### Finding the biaxial strain in the (0001) plane at which SiGe9 (R3m) reaches a target minimum direct gap

Calculations with PBEsol in VASP are used to find the biaxial strain in the (0001) plane at which the minimum direct gap of SiGe9 (R3m) equals 0.29 eV to within 0.01 eV. Only the settings -1.5, -1, -0.5 and 0 % were available for the runs.

The first run, at 0 %, gives 0.15 eV. Because the opening run already used the outermost setting and came out too low, the search could move in one direction only. The next run used -0.5 %, with the result 0.20 eV. Drawing a straight line through the last two results puts the target at about -1.40 %, so the next run is at -1.5 %, the nearest setting available. It gives 0.29 eV. This is within the tolerance, so the search ends here.